We want to find the biaxial strain in the (001) plane at which ZnSe (zinc blende) has a mean nearest-neighbour distance of 2.4439 Å, within 0.0010 Å. To find it, we use calculations with RPBE+D3, carried out in GPAW. Calculations are available only at the following settings: -2, -1, 0, +1 and +2 %.

The search begins at -1 %, where the result is 2.4499 Å.

The value so far is too high. Since stretching a crystal usually moves its atoms apart, the next setting should lie on the side this indicates, so we try -2 %. It gives 2.4438 Å.

This lies close enough to the target, and we stop here.

Interpolated between the runs, the value would equal 2.4439 Å at about -1.98 %.